**Biaxial strain in its plane as a means of setting the film height of Ga4TeSeS2 (single layer)**

The following runs, performed with PBEsol+D3(BJ) in VASP 6.6.1, seek the biaxial strain in its plane that brings the film height of Ga4TeSeS2 (single layer) to 4.76 Å, with a tolerance of 0.01 Å. Calculations are available only at the following settings: 0, +1, +2 and +4 %.

The initial setting is 0 %, and the corresponding result is 4.89 Å.
At the extreme setting used first, the value was too high. This leaves only the settings on one side to be tried. The run at +1 % gives 4.84 Å.
A linear estimate based on the last two results places the target near +2.6 %. The closest setting that can be used is +2 %, and it yields 4.80 Å.
The direction of the last step was correct, but its size was too small. Continuing in the same direction, the run at +4 % gives 4.73 Å.
Between the neighbouring settings +2 % and +4 % the result passes the target of 4.76 Å, but neither setting comes within the tolerance. The setting +4 % gives the closest value, 4.73 Å. Interpolating linearly, the target would be reached at roughly +3.1 %.